Using PBEsol in VASP 6.6.1, we look through 11 crystals of three elements one by one for a formation energy of -2.2045 eV/atom, within 0.0300 eV/atom. The mean nearest-neighbour distance of each candidate is already known from earlier calculations and is listed below.

```
candidate          mean nearest-neighbour distance (Å)
Mo4SiGe7 (Pm)                                    2.567
ZrSn5N8 (F-43m)                                  2.120
FeCoO2 (P3m1)                                    2.096
Na2SnBi5 (I4/mmm)                                3.417
CdAu3Sn (P3m1)                                   2.781
Cd3SiO (Pm-3m)                                   2.452
Nb3MoN4 (Pm-3m)                                  2.179
Ni3RuSi4 (Pm)                                    2.302
Ni4Hg3Si3 (Pm)                                   2.403
TaNbRu6 (P4/mmm)                                 2.722
NbPO4 (Pna2_1)                                   1.737
```

Previous results for crystals of three elements point to a trend: a larger mean nearest-neighbour distance mostly comes with a higher formation energy. The search follows this trend. Starting with FeCoO2, the result is -0.7408 eV/atom. Too high, then, so we look for a smaller mean nearest-neighbour distance and pick NbPO4 (1.737 Å). The result is -2.2101 eV/atom. This is the crystal we were looking for, so the search ends here.